Adjusting share of Co replaced by Pt to reach a given lattice parameter c in Ti3Co3Si2Ge (P-62m)

This search finds the share of Co replaced by Pt for which Ti3Co3Si2Ge (P-62m) reaches a lattice parameter c of 3.7333 Å, with a tolerance of 0.0030 Å. Runs use PBEsol in VASP. The answer must come from runs at 0, 33.3, 66.7 and 100 %, since these are the only settings that can be computed.

The first run, at 33.3 %, gives 3.7715 Å.

The result exceeds the target. A second run at 0 %, to find the direction, gives 3.7344 Å.

With this result inside the tolerance, the search ends. It took two runs.